To find a crystal among 11 films that contain zinc whose ionisation energy equals 3.687 eV within 0.030 eV, we calculated the ionisation energy candidate by candidate using PBE in the unnamed code. The candidates and their mean nearest-neighbour distance, taken from earlier calculations, are summarised in the following table.

```
candidate            crystal structure                     film  mean nearest-neighbour distance (Å)
ZnGeP2(110)                      I-42d                    9.7 Å                                 2.33
Zn2Hg3Te3Se2(11-20)                R3m                    4.5 Å                                 2.60
MgZn3CdCuO6(10-10)                   –  10 Å, Cu at the surface                                 1.96
ZnHg2SeS2(11-20)                  P3m1                    8.3 Å                                 2.45
ZnCd4Te5(100)                     Imm2                    9.2 Å                                 2.75
Mg2ZnCdO4(010)                    Amm2                   16.0 Å                                 1.99
ZnBe3Te2S2(11-20)                  R3m                    7.7 Å                                 2.21
ZnCdSe2(11-20)                     R3m                    4.2 Å                                 2.45
MgZn3CdHgO6(10-10)                   –  10 Å, Hg at the surface                                 1.97
Ca2Zn3SnSb4(10-11)                   –  14 Å, Sn at the surface                                 2.84
ZnS(10-10)                      P6_3mc                   11.1 Å                                 2.27
```

Among films that contain zinc, earlier results indicate that a larger mean nearest-neighbour distance is mostly accompanied by a lower ionisation energy. This relation was used to select the next candidate. The first candidate, MgZn3CdCuO6(10-10), gives an ionisation energy of 5.838 eV. As the value lies above the target, the search continued with Ca2Zn3SnSb4(10-11), which has a larger mean nearest-neighbour distance of 2.84 Å and gives 3.678 eV. The crystal thus meets the target of 3.687 eV within the tolerance and is the one the search was aimed at.